Goal: a transverse speed of sound of 3.747 km/s, to within 0.090 km/s. The candidates are 15 crystals that contain titanium. MACE-MPA-0 calculations in MACE are run for one at a time.

The volume per atom of every candidate is known from earlier calculations. Here they are.

| candidate | structure | volume per atom (Å³) |
|---|---|---|
| YScTi2O6 | P-3m1 | 12.29 |
| TiSiSnO6 | P1 | 16.82 |
| Ca2TiPbO6 | P4/mmm | 13.49 |
| TiOsTe | half-Heusler | 19.35 |
| Hf2Ti2N3 | R3m | 12.05 |
| Ti4Pt4SnPb3 | P-43m | 20.99 |
| MgTiO3 | R3c | 10.60 |
| MgTi4CoO8 | F-43m | 11.17 |
| Ti2MnAl2FeCu2 | P-4m2 | 13.20 |
| Ti2Ta2AlRu5 | Amm2 | 14.88 |
| Ba3Ti2SnO9 | Cm | 13.61 |
| TiAl2Rh | P4/mmm | 14.85 |
| TiAl4Mo | P2/c | 15.39 |
| Ti2Nb2MoC5 | R-3m | 10.73 |
| ZrHf2Ti2N5 | R-3m | 10.97 |

The choice is guided by earlier results. In crystals that contain titanium, a larger volume per atom mostly comes with a lower transverse speed of sound. For TiOsTe, the first candidate, the calculation gives 2.226 km/s. The value is below the target. Next is Ba3Ti2SnO9, with a smaller volume per atom of 13.61 Å³. It gives 2.804 km/s. Below target, so the search turns to a smaller volume per atom. Ti2Nb2MoC5 has 10.73 Å³ and gives 5.127 km/s. Next comes a linear estimate: a volume per atom of about 12.44 Å³. That points to YScTi2O6, whose volume per atom is 12.29 Å³. It gives 3.508 km/s. A straight line through the last two results puts the target at a volume per atom of about 12.06 Å³. Of those left, Hf2Ti2N3 comes nearest, at 12.05 Å³. It gives 3.276 km/s. This goes against the rule of thumb. Hf2Ti2N3 moved the result away from the target. Other factors matter besides volume per atom. The search continues. Since the result is too low, the search turns to ZrHf2Ti2N5, whose volume per atom is smaller at 10.97 Å³. Its result is 3.795 km/s. It meets the tolerance. This crystal is the answer, found after six runs.